PBEsol calculations in VASP 6.6.1 locate the pressure that gives ZrNi (Cmcm) a lattice parameter b of 9.8731 Å, within 0.0100 Å. The available runs cover 0, 5, 10 and 15 GPa and no settings in between.

At 5 GPa, the first run yields 9.7620 Å. The current result is too low, and pressure usually shortens the lattice parameters. The search therefore tries 0 GPa next and obtains 9.8690 Å. This lies within the tolerance around the target of 9.8731 Å, so the search stops after two runs.